For C (P6_3/mmc) we are looking for the biaxial strain in the (0001) plane that gives a density of 3.465 g/cm³, with a tolerance of 0.010 g/cm³. The calculations use RPBE in GPAW 26.7.0. The list of possible settings is short: -0.8, 0, +0.8 and +1.6 %. Nothing outside that list can be run.

We begin at 0 %, which gives 3.443 g/cm³. The value so far is too low. We know that stretching a crystal usually lowers its density, so the next setting should be on the side this points to. That is -0.8 %, and it gives 3.498 g/cm³. The settings -0.8 % and 0 % are next to each other, and the target of 3.465 g/cm³ falls between their results. Neither is close enough. The better of the two is 0 %, giving 3.443 g/cm³. If we join the two results with a straight line, it reaches the target at about -0.32 %.